I looked for the share of Ga replaced by Al that brings the transverse speed of sound of Ga4SbAs2P (P-42m) to 3.082 km/s, within 0.030 km/s, using PBE in VASP and trying one setting after another. Runs are possible only at 0, 25, 50, 75 and 100 %, so that is the set of settings to choose from.

I started at 100 % and got 3.288 km/s.

With the first run at the very end of the range and its value too high, there was just one direction left to go. 75 % came next and gave 3.139 km/s.

Since the last step helped but did not go far enough, I pushed on to 50 %, where the result was 3.009 km/s.

No setting reached the target in the end. 50 % and 75 % are neighbours among the available settings, and 3.082 km/s lies between their results, yet neither result falls within the tolerance. The closer of the two is 75 %, with 3.139 km/s, and a straight line between them reaches the target at about 64 %.